We ask at which share of Sn replaced by Pb the longitudinal speed of sound of SnTe (rock salt) reaches 3.311 km/s, within 0.030 km/s, and answer with PBE calculations in VASP. Runs are available at 0, 25, 50, 75 and 100 % and at no other setting, so the answer must be one of these.

At 50 %, our first run yields 3.234 km/s. The value lies below the target. A single run gives no direction, so we add a second run at 0 %, which gives 3.536 km/s. The results at 0 % and 50 % enclose the target. A run at 25 %, between them, gives 3.378 km/s. The search ends without a match. Between the neighbouring settings 25 % and 50 % the result crosses 3.311 km/s, yet both miss the tolerance. 25 % gives the nearest value, 3.378 km/s, and the crossing lies at about 37 % by linear interpolation.